**Adjusting the thickness of a film with (11-20) faces to obtain a given mean nearest-neighbour distance in WSiC2 (P3m1)**

The aim here is to find the thickness of a film with (11-20) faces that gives WSiC2 (P3m1) a mean nearest-neighbour distance of 1.8952 Å within 0.0010 Å. All calculations were done with PET-OMat-S in UPET 0.3.1. Only 4.6, 6.2, 7.7 and 9.3 Å can be used as settings.

The first run, at 4.6 Å, gives 1.8768 Å. The value from the first run, taken at an end of the range, was too low. The settings left to try all lie on the same side of it. Of these, 6.2 Å is next, with a result of 1.8836 Å. The last step went in the right direction but not far enough, so I continued to 9.3 Å. It gives 1.9002 Å. With the target between the values at 6.2 Å and 9.3 Å, I chose 7.7 Å, which lies between these settings, and obtained 1.8948 Å. The value is within the tolerance, so the search was complete after four runs.